Question: which of the 10 crystals of space group R-3m reaches a Young's modulus of 125.30 GPa, within 5.00 GPa? It is answered by calculating one candidate at a time with PBE in VASP.

Given data: the mean nearest-neighbour distance of every candidate, taken from earlier calculations.

```
candidate   mean nearest-neighbour distance (Å)
Ti2NbB6                                    1.97
Li4BrCl3                                   2.61
Li2TaCo3O8                                 1.93
Ti3PtS8                                    2.43
TlSbTe2                                    3.20
CsNaCl2                                    3.09
Zr3PtS8                                    2.50
MnO                                        2.22
LiAlTe2                                    2.87
Hf3PtS8                                    2.49
```

To choose the next candidate, use the trend seen earlier for crystals of space group R-3m: those with a larger mean nearest-neighbour distance mostly have a lower Young's modulus. First comes Li4BrCl3. Its Young's modulus is 46.91 GPa. Below the target: a smaller mean nearest-neighbour distance is needed, and Ti3PtS8, at 2.43 Å, gives 63.99 GPa. To bring the value up, MnO is taken next, since its mean nearest-neighbour distance is smaller (2.22 Å). The result is 125.03 GPa. Match found. The search is complete after three runs.